For HgTe (zinc blende), we seek the share of Hg replaced by Mg giving a lattice parameter a of 6.5720 Å, with a tolerance of 0.0060 Å, from HSE06 calculations carried out in VASP. Calculations are available only at 0, 25, 50, 75 and 100 %.

At 75 %, the first calculation yields 6.4848 Å. Since the result falls short of the target and the direction of change is not yet known, a second run follows at 25 %, yielding 6.5403 Å. The last step went the right way, yet not far enough. A further run at 0 % gives 6.5691 Å. This value falls within the tolerance, and no further runs are needed.